For SiC (P-6m2), the mean nearest-neighbour distance depends on the biaxial strain in the (0001) plane. Runs with LDA in VASP find the biaxial strain in the (0001) plane that gives 1.751 Å, within 0.001 Å. Only the settings -1.5, -1, -0.5 and 0 % can be computed.

At 0 %, the first run gives 1.777 Å. Result so far: too high. From physics, stretching a crystal usually moves its atoms apart. The search therefore continues with -0.5 %, which gives 1.768 Å.

From the last two runs, a straight line puts the target at about -1.44 %. At -1.5 %, the closest setting, the run gives 1.751 Å. This matches 1.751 Å within the tolerance. The search stops after three runs.

The runs are collected in the table below. The order is that of execution.

```
strain (%)	mean nearest-neighbour distance (Å)
0	1.777
-0.5	1.768
-1.5	1.751
```